We want the strain along [11-20] under uniaxial stress at which LiGaO2 (R-3m) has a static permittivity of 15.83. A tolerance of 0.01 is allowed. The runs use PBEsol in VASP. The setting is limited to a fixed set. It can take -1.2, 0, +1.2 and +2.4 %, and nothing in between.

We start at +2.4 %. The result is 17.73.

The first run used the setting at one end of the range, and its value came out too high. Only settings on one side remain, so 0 % is next. It gives 15.86.

Right direction, too short a step. Next run: -1.2 %. Result: 15.79.

No setting meets the target. -1.2 % and 0 % are neighbours, and 15.83 lies between their results. Neither result is within the tolerance. The closest is 0 %, with 15.86. A straight line between the two results reaches 15.83 at about -0.5 %.